Which biaxial strain in the (001) plane gives GaBP2 (P-4m2) a volume per atom of 15.460 Å³, to a tolerance of 0.020 Å³? Runs with PBEsol in Quantum ESPRESSO settle the question. The settings open to calculation are restricted to -1.5, -1, -0.5 and 0 %.

The first calculation, at -0.5 %, yields 15.346 Å³. Given that stretching a crystal usually gives it more volume, a value that is too low points towards 0 %. The run at that setting gives 15.449 Å³. The result meets the target within the tolerance, and the search stops here, after two runs.